This search looks for the thickness of a film with (001) faces that gives YN (rock salt) an electron affinity of 2.21 eV, within 0.01 eV. Each run is a calculation with BLYP in SIESTA 5.4.2. The geometries used here were relaxed in advance with r2SCAN. The calculations could be run only at 7.3, 9.7, 12.1 and 14.6 Å.

The first run, at 7.3 Å, gives 2.13 eV.

The first run sat at one end of the range of settings, and its result came out too low. That leaves settings on one side only. The next run, at 12.1 Å, gives 2.31 eV.

The target lies between the results at 7.3 Å and 12.1 Å. So the next run is at 9.7 Å, between the two. It gives 2.22 eV.

This meets the target closely enough, and the search ends.